Calculations with MACE-MPA-0 in MACE, one candidate at a time, are used to find which of 12 films that contain calcium has a surface energy of 0.569 J/m², within 0.030 J/m².

We start from known values. The mean nearest-neighbour distance of each candidate has been calculated before, and the table shows the results.

```
candidate          crystal structure    film  mean nearest-neighbour distance (Å)
CaTi2O5(010)                    Pmmn   5.9 Å                               1.8937
CaGa2As2(11-20)                 R-3m   4.0 Å                               2.5461
CaZrCu2Sn2(11-20)                R3m   6.7 Å                               2.6980
CaMg(100)                       Cmmm   7.8 Å                               3.2604
CaBr2(001)                    rutile   6.6 Å                               2.8095
SrCaNi4As4(010)                 C2/m   8.2 Å                               2.4507
SrCaTe2(110)                  P4/mmm  12.9 Å                               3.2209
Ca2CuCl2O2(100)               I4/mmm   5.7 Å                               2.3256
CaRuO3(100)                     Pnma   5.5 Å                               2.0061
CaSnO3(0001)                     R-3  10.2 Å                               2.1233
CaLi2SiO4(100)                 I-42m  10.0 Å                               1.8157
Ca2SnO4(010)                    Pbam  14.5 Å                               2.1628
```

Among films that contain calcium, a larger mean nearest-neighbour distance mostly goes with a lower surface energy, according to earlier results. This helps us choose the next candidate.

1. We start with Ca2SnO4(010). The calculation gives 1.300 J/m².
2. This is too high, so we turn to a crystal with a larger mean nearest-neighbour distance: CaMg(100), with 3.2604 Å. It gives 0.569 J/m².

Since this crystal meets the target, the search is finished after two runs.